The question was which of 10 crystals of two elements had an elastic constant C11 of 195 GPa, within 8 GPa. We calculated the elastic constant C11 one candidate at a time, with WC in GPAW.

Earlier calculations had already given us the mean nearest-neighbour distance of all the candidates. They are listed here.

| candidate | structure | mean nearest-neighbour distance (Å) |
|---|---|---|
| VZn3 | Cu3Au type | 2.6651 |
| ZrZn3 | Cu3Au type | 2.8336 |
| BaO | rock salt | 2.7585 |
| Mg2C | antifluorite | 2.3502 |
| LiZn | CsCl type | 2.6439 |
| YZn | CsCl type | 3.0460 |
| CeS | rock salt | 2.8096 |
| NbAs | I4_1md | 2.6067 |
| CdO | rock salt | 2.3446 |
| TaC | rock salt | 2.2250 |

Among crystals of two elements, earlier results showed a larger mean nearest-neighbour distance mostly going with a lower elastic constant C11, and that guided which candidate we picked.

The search began with YZn, at 98 GPa. That was too low, so the next crystal had a smaller mean nearest-neighbour distance. It was ZrZn3, with 2.8336 Å, and it gave 145 GPa. The linear estimate from the last two results gave a mean nearest-neighbour distance of about 2.6076 Å for the target. Nearest among the rest was NbAs, at 2.6067 Å, with a result of 289 GPa. Joining the last two results with a straight line, we put the target at a mean nearest-neighbour distance of roughly 2.7548 Å. We took BaO, the closest one left at 2.7585 Å, and got 142 GPa. A straight line through the last two results put the target at a mean nearest-neighbour distance of about 2.7038 Å. Of the crystals left, VZn3 came nearest, with 2.6651 Å, and it gave 199 GPa. So this crystal was the one, and the search ended.